Among 10 crystals that contain cadmium, one with a minimum direct gap of 2.04 eV within 0.10 eV is sought. r2SCAN calculations in the unnamed code treat one candidate at a time. The table lists the formation energy of every candidate, taken from earlier calculations.

| candidate | structure | formation energy (eV/atom) |
|---|---|---|
| Cd4Te2SeS | P3m1 | −0.6457 |
| ZrCdO3 | R-3 | −2.7161 |
| CdCuAgSiTe4 | I-4 | −0.2261 |
| BeCd4Se5 | I-4 | −0.7801 |
| La2CdSiO6 | R-3 | −3.0013 |
| Mg2CdHg3O6 | C2/m | −1.4043 |
| MgCdTe2 | Pmc2_1 | −0.8106 |
| TaCd2N3 | C2/m | −0.2845 |
| Cd6Se5S | P3m1 | −0.7691 |
| Mg2ZnCdO4 | P3m1 | −2.1003 |

The candidates are crystals that contain cadmium. Earlier results for crystals that contain cadmium indicate that a higher formation energy mostly comes with a smaller minimum direct gap, and this guides which candidate is tried.

1. A first calculation for Cd4Te2SeS yields 0.58 eV.
2. The next candidate, Mg2CdHg3O6, has a lower formation energy of −1.4043 eV/atom and gives 2.04 eV.

With 2.04 eV, Mg2CdHg3O6 meets the target of 2.04 eV.